Which of 14 crystals of two elements has a linear thermal expansion coefficient at 300 K of 15.40 ×10⁻⁶/K, within 0.80 ×10⁻⁶/K? The linear thermal expansion coefficient at 300 K is calculated with PBE in Quantum ESPRESSO 7.5, one candidate at a time. Earlier calculations already provide the bulk modulus for each candidate. These values are:

| candidate | structure | bulk modulus (GPa) |
|---|---|---|
| Rb2Te | antifluorite | 11.4 |
| YSe | rock salt | 79.2 |
| LaS | rock salt | 80.1 |
| NiH | rock salt | 199.8 |
| Li2Se | antifluorite | 33.7 |
| BaS | rock salt | 41.9 |
| AlSb | zinc blende | 49.4 |
| ScS | rock salt | 99.8 |
| YCu | CsCl type | 72.4 |
| TaNb | CsCl type | 183.8 |
| BaSe | rock salt | 36.0 |
| SrTe | rock salt | 32.4 |
| TiB2 | P6/mmm | 252.9 |
| Li2S | antifluorite | 40.7 |

Earlier results show a trend for crystals of two elements. Those whose bulk modulus is higher mostly have a smaller linear thermal expansion coefficient at 300 K, and this guides the selection.

The first candidate is Li2S, with a linear thermal expansion coefficient at 300 K of 23.55 ×10⁻⁶/K.

Above target, so the search moves to LaS, with a higher bulk modulus (80.1 GPa), and obtains 10.69 ×10⁻⁶/K.

A straight line through the last two results puts the target at a bulk modulus of about 65.7 GPa. Of the remaining crystals, YCu comes nearest (72.4 GPa) and gives 13.84 ×10⁻⁶/K.

Since the value is below the target, the next candidate has a lower bulk modulus: AlSb at 49.4 GPa, giving 5.25 ×10⁻⁶/K.

The result for AlSb departs from the expected trend, which shows that the bulk modulus is only a rough guide. The search proceeds. To bring the value up, BaS is chosen for its lower bulk modulus of 41.9 GPa. It yields 14.82 ×10⁻⁶/K.

This crystal fits the requirement within the tolerance, which completes the search after five runs.